## The ionisation energy of films that contain aluminium and a search for a chosen value

We are looking for a crystal among 15 films that contain aluminium whose ionisation energy is 8.2 eV to within 0.1 eV. The ionisation energy is calculated for one candidate after another, using SCAN in VASP. The structures themselves come from an earlier relaxation with r2SCAN, not from the method used for the properties. We begin with what earlier calculations tell us: the band gap of every candidate, shown in the table below.

| candidate | crystal structure | film | band gap (eV) |
|---|---|---|---|
| TaAlO4(001) | P2/c | 9.8 Å | 3.409 |
| Al2O3(11-20) | R3m | 7.5 Å | 3.909 |
| AlIn2As2P(010) | Imm2 | 18.7 Å | 1.192 |
| Al5As3P2(100) | I-4m2 | 7.9 Å | 1.519 |
| Al2GaSb3(11-20) | P3m1 | 4.3 Å | 1.495 |
| GaAlAs2(100) | Pmn2_1 | 8.0 Å | 1.347 |
| Al3Ga2Sb5(100) | Imm2 | 6.5 Å | 0.181 |
| AlIn2AsP2(010) | Cm | 4.1 Å | 2.148 |
| Al4GaSb5(100) | Imm2 | 8.7 Å | 0.907 |
| Al2Se3(010) | Cc | 6.7 Å | 2.538 |
| SrAlSnH(11-20) | P3m1 | 8.9 Å | 0.516 |
| Al2Ge2O7(001) | C2/c | 13.7 Å | 4.006 |
| Al3InN4(010) | Cm | 8.0 Å | 1.904 |
| Al2BAsP2(100) | Imm2 | 9.2 Å | 1.141 |
| InAlSb2(11-20) | P3m1 | 6.7 Å | 0.653 |

To choose among the candidates, we relied on a trend seen in earlier results for films that contain aluminium: a larger band gap mostly goes with a higher ionisation energy.

First we calculate InAlSb2(11-20), which gives 5.1 eV.

That lies below the target, so we move to Al2Ge2O7(001), which has a larger band gap of 4.006 eV. The calculation gives 8.2 eV.

This crystal is therefore the one we set out to find, with 8.2 eV as the target, and no further candidates needed checking.